The question is at which biaxial strain in the (0001) plane the mean nearest-neighbour distance of AlAuO2 (P6_3/mmc) reaches 1.985 Å, within 0.001 Å. I answered it with SevenNet-0 calculations in SevenNet. We can only run at -1, -0.5, 0, +0.5 and +1 %, which means the closest match among those is the best we can report.

The first setting tried is 0 %, which gives 1.990 Å. The current value is too high, and stretching a crystal usually moves its atoms apart. That makes −1 % the sensible next step. It gave 1.985 Å. That sits within the tolerance of the target, so no further runs are needed. Total: two runs.